We want the Drude plasma energy of PdTe2 (CdI2 type) at 5.732 eV, within 0.009 eV, and need the biaxial strain in the (0001) plane that gets us there. Method: PBEsol, program: the unnamed code. The available settings are limited to -2.4, -1.2, 0, +1.2 and +2.4 %, and the answer must be sought among these.

Run 1 at 0 % gives 5.760 eV. Above target. A second run at +1.2 % should show the direction. It gives 5.737 eV. That matches 5.732 eV within the tolerance. Search finished.